Target: a Debye temperature of 298.7 K within 6.0 K. Candidates: 16 crystals that contain gallium. Calculations: GFN1-xTB, tblite, one at a time.

The table gives the known mean atomic mass of each candidate.

```
candidate,mean atomic mass (u)
Ga2In2AsP3 (Cmm2),67.1
Ga5InP6 (Cm),54.1
Ga3In2As5 (Imm2),81.3
ScGa5N6 (R3),39.8
Al4Ga4P7N (Cm),38.6
Al7GaP8 (Pm),31.6
Ga5As4P (I-4),67.9
AlGa3In2AsP5 (P1),58.0
Al5Ga2As6P (Cm),53.9
GaAl3As4 (Pmm2),56.3
AlGa3In2P6 (Cm),54.3
AlGa4As4N (R3m),62.0
AlGa2In2AsP4 (Cm),59.5
Ga7As3P4 (R3m),59.8
Al2Ga3InP6 (Pm),47.0
AlGa6As5P2 (Cm),63.0
```

In earlier results for crystals that contain gallium, the Debye temperature is mostly lower where the mean atomic mass is higher. This is used to select among the candidates.

Run 1, Al4Ga4P7N: 421.1 K.

Above the target, so the choice moves to a higher mean atomic mass. AlGa6As5P2 (63.0 u) gives 299.9 K.

The target is 298.7 K, and this crystal meets it. Total: two runs.